Which of the crystals that contain germanium has the maximum atomic spin moment we want

Which of these 16 crystals that contain germanium has a maximum atomic spin moment of 1.613 μB, within 0.080 μB? We find out by calculating maximum atomic spin moment for one candidate after another with PBEsol+SOC in VASP 6.6.1. For the structures, we started from ones relaxed with PBEsol. Let's start from what we have: the density of states near the Fermi level of every candidate, known from earlier calculations.

```
candidate           DOS within 0.2 eV of the Fermi level (states/eV per atom)
MnCoGe (P6_3/mmc)                                                         0.8
MnCrGe (P6_3/mmc)                                                         1.3
AlFe6Ge2 (P-62m)                                                          0.9
GaFe6Ge2 (P-62m)                                                          0.9
CrNiGe (P6_3/mmc)                                                         0.8
Mn3Ge2Pb (P6/mmm)                                                         0.5
Fe2CoGe (F-43m)                                                           0.5
Mn3ZnGe2 (P6/mmm)                                                         1.0
FeGe (P6/mmm)                                                             0.8
MnNiGe (P6_3/mmc)                                                         0.7
Fe6Ge2C (P-62m)                                                           0.8
CrCo2Ge (Heusler)                                                         0.6
Mn3Ge (Pm-3n)                                                             1.5
TiCoGe (P-62m)                                                            0.8
Mn3Ge (Cu3Au type)                                                        1.1
Mn3CdGe2 (P6/mmm)                                                         0.7
```

Earlier results for crystals that contain germanium show that those with a higher density of states near the Fermi level mostly have a smaller maximum atomic spin moment. We can use that to guide the choice.

First up is CrCo2Ge: 2.090 μB. Too high. Next is MnCoGe, whose density of states near the Fermi level is higher at 0.8 states/eV per atom, and it gives 2.493 μB. So MnCoGe took us further from the target, even though density of states near the Fermi level said otherwise. Density of states near the Fermi level is only a rough guide, and the search continues. Since the result is above the target, we pick Mn3Ge (Cu3Au type) with its higher density of states near the Fermi level of 1.1 states/eV per atom. That gives 1.671 μB. That does it: Mn3Ge (Cu3Au type) gives 1.671 μB, which meets the target of 1.613 μB after three runs.